I looked for the strain along [001] under uniaxial stress at which LiPdPt6 (P4/mmm) has a volume per atom of 14.911 Å³, within 0.006 Å³. The runs used PET-OMat-S in UPET 0.3.1. Keep in mind that the settings are limited to -3, -2, -1 and 0 %.

First I tried 0 %. The result was 15.004 Å³. So far the value is too high. Since stretching a crystal usually gives it more volume, the next setting should be -2 %. It gives 14.929 Å³.

Still short of the target, though the direction was right. I tried -3 % next. The result was 14.898 Å³. I could not reach 14.911 Å³. The neighbouring settings -3 % and -2 % bracket it, but both results are outside the tolerance. -3 % is closest, with 14.898 Å³. A straight line between them crosses the target near -2.6 %.